I want to find the biaxial strain in the (0001) plane at which Hf2P (P-62m) has a density of states near the Fermi level of 0.83 states/eV per atom, to within 0.02 states/eV per atom. The runs use PBEsol in VASP. For reference, the settings that can be run are -1.5, 0, +1.5 and +3 %. Values in between cannot be computed directly.

The run at 0 % comes out at 0.65 states/eV per atom.

That is too low. With one run it is not yet clear which way to go, so a second run is made at +1.5 %. It gives 0.82 states/eV per atom.

With this result inside the tolerance, the search is complete after two runs.